Calculations with LAK in VASP 6.6.1 are used to find, among 12 crystals of the WC type, one whose density of states near the Fermi level equals 0.24 states/eV per atom within 0.05 states/eV per atom. One candidate is calculated at a time. Prior to these calculations, all structures had been relaxed using PBE.

The following table gives the known mean atomic mass for all candidates.

\begin{tabular}{lr}
\hline
candidate & mean atomic mass (u) \\
\hline
NiPd & 83 \\
NiPt & 127 \\
TiCo & 53 \\
MoP & 63 \\
CoRh & 81 \\
NiAu & 128 \\
SiC & 20 \\
MoSb & 109 \\
CoPd & 83 \\
TbTe & 143 \\
CoCu & 61 \\
AlNi & 43 \\
\hline
\end{tabular}

The search draws on a tendency seen in earlier results for crystals of the WC type, where those with a higher mean atomic mass mostly also have a higher density of states near the Fermi level.

The search starts with NiPt, which gives 0.84 states/eV per atom.

The value is above the target. Next comes a crystal with a lower mean atomic mass: MoSb, at 109 u. Its result is 0.40 states/eV per atom.

To bring the result down, a crystal with a lower mean atomic mass is chosen, namely NiPd at 83 u, and it yields 1.02 states/eV per atom.

The result for NiPd does not follow the rule of thumb and lies further from the target. The mean atomic mass alone is thus an incomplete guide. As the result exceeds the target, the next candidate should have a lower mean atomic mass. AlNi, with 43 u, yields 0.36 states/eV per atom.

As the result exceeds the target, the next candidate should have a lower mean atomic mass. SiC, with 20 u, yields 0.26 states/eV per atom.

This crystal is the one that was sought, and the search ends here.